For TeH4C9N2 (C2/m), the in-plane stress is to be brought to -1.04 GPa, within 0.09 GPa, by choice of biaxial strain in the (001) plane. Each run is a calculation with rVV10 in the unnamed plane-wave code. The calculations are restricted to the settings -2, -1, +1 and +2 %.

At +1 %, the first run yields 0.33 GPa. With the value too high, the next setting is chosen on the side indicated by physics: more stretching needs more tensile stress. This gives -2 %, with the result -1.08 GPa. The result lies within the tolerance, and the search stops here, after two runs.